The strain along [1-100] under uniaxial stress at which the density of WS2 (R3m) reaches 7.424 g/cm³, within 0.005 g/cm³, is sought here by calculations with rVV10 in the unnamed plane-wave code. The settings considered here are restricted to -2.4, -1.6, -0.8 and 0 %.

The first run, at -1.6 %, yields 7.457 g/cm³. It is known that stretching a crystal usually lowers its density. With the current value too high, the calculation was therefore repeated at -0.8 %, which yielded 7.424 g/cm³. With this value, the target of 7.424 g/cm³ is met within the tolerance, so the search was ended after two runs.